**Selecting among crystals that contain molybdenum by longitudinal speed of sound**

The runs below search 12 crystals that contain molybdenum for one with a longitudinal speed of sound of 6.676 km/s, within 0.090 km/s. Candidates are taken in turn, and each is calculated with PBEsol in the unnamed code.

For each candidate, the mean nearest-neighbour distance is already available from earlier calculations and is collected in the table that follows.

| candidate | structure | mean nearest-neighbour distance (Å) |
|---|---|---|
| Al3Ru4Mo | I4/mmm | 2.59 |
| Rh3Mo | Cu3Au type | 2.69 |
| TiNbMo2 | Heusler | 2.74 |
| VMoGe4 | Cmmm | 2.65 |
| VMoSiC | P3m1 | 2.22 |
| TiNbAlMo | F-43m | 2.75 |
| WMoGe | R3m | 2.66 |
| NbMo | CsCl type | 2.77 |
| V2Mo | cubic Laves | 2.59 |
| Zr2TiMoN4 | P3m1 | 2.21 |
| NbPtMo2 | P4_2/mmc | 2.58 |
| Mo2N | P-31m | 2.06 |

Earlier results for crystals that contain molybdenum show that those with a larger mean nearest-neighbour distance mostly have a lower longitudinal speed of sound, and this guided the choice of candidates.

Calculating TiNbAlMo first yields a longitudinal speed of sound of 5.961 km/s.

Since the value lies below the target, the search moves to a smaller mean nearest-neighbour distance and takes Al3Ru4Mo (2.59 Å), which yields 6.727 km/s.

With this the search ended, since this crystal meets the target of 6.676 km/s, after two runs in total.